There are 10 crystals of space group R-3 to choose from. The aim is a volume per atom of 19.10 Å³, within 0.50 Å³. Candidates are calculated one after the other with PBE in CP2K.

We know the mean atomic mass of each candidate in advance. The table shows these values.

| candidate | mean atomic mass (u) |
|---|---|
| Ti3SnO8 | 32.5 |
| Mn3RuS8 | 43.5 |
| ZnBiF6 | 48.5 |
| SnPb6S7 | 113.3 |
| TaPb2BiO6 | 90.0 |
| ZnGeO3 | 37.2 |
| LuScB2O6 | 33.8 |
| HfAg2MoO6 | 58.6 |
| Ga7CCl12 | 46.3 |
| YScB2O6 | 25.1 |

For crystals of space group R-3, earlier results link mean atomic mass and volume per atom. When the mean atomic mass is higher, the volume per atom is mostly larger as well. This guides the search.

Ti3SnO8 is the first candidate. It gives a volume per atom of 10.27 Å³.

This result is too low. A crystal with a higher mean atomic mass is tried next. That is TaPb2BiO6, with a mean atomic mass of 90.0 u. It gives 15.62 Å³.

The result is too low. The search moves to a higher mean atomic mass. The next candidate is SnPb6S7, at 113.3 u. It yields 26.87 Å³.

The guiding rule and the results so far point to a mean atomic mass between 90.0 u and 113.3 u. Among the untried candidates, none falls in this interval. The search therefore ends here. Of all the results, TaPb2BiO6's value of 15.62 Å³ came closest.